# Choosing the strain along [001] under uniaxial stress for a wanted Fermi velocity of TaWAs2 (Pmm2)

Question: at which strain along [001] under uniaxial stress does the Fermi velocity of TaWAs2 (Pmm2) reach 4.49 ×10⁵ m/s, within 0.01 ×10⁵ m/s? Calculations with BLYP in Quantum ESPRESSO answer it. The structures were relaxed beforehand with PBEsol, a different method. Calculations can be done at -1.5, -1, -0.5 and 0 % and at no other settings.

Starting at 0 % gives 4.35 ×10⁵ m/s. The opening run took the outermost setting and fell short of the target. This leaves a single direction open. Moving to -1 % gives 4.47 ×10⁵ m/s. Moving further in the same direction, to -1.5 %, gives 4.53 ×10⁵ m/s. The target of 4.49 ×10⁵ m/s falls between the results for -1.5 % and -1 %, and neither is close enough. The best available is -1 %, with 4.47 ×10⁵ m/s. Interpolating linearly between the two gives about -1.17 %.